At which shear strain between [100] and [010] does the band gap of Bi2Sb2Te5Se (R3m) come to 0.535 eV, within 0.006 eV? This is answered with HSE06@PBE in GPAW. All structures had first been relaxed with r2SCAN+D3(BJ). Values can be obtained at 0, +1.5, +3 and +4.5 %, but not in between.

The first setting is 0 %. It gives 0.593 eV. Too high a result at the end of the range leaves only one direction open. The first run gave such a result. The next run therefore uses +1.5 %. It yields 0.578 eV. A straight line through the last two points crosses the target at about +5.8 %. The run at +4.5 %, the nearest setting, gives 0.463 eV. A linear estimate from the last two runs puts the target near +2.6 %. The closest available setting is +3 %, which gives 0.532 eV. This meets the target of 0.535 eV within the tolerance. The search is complete.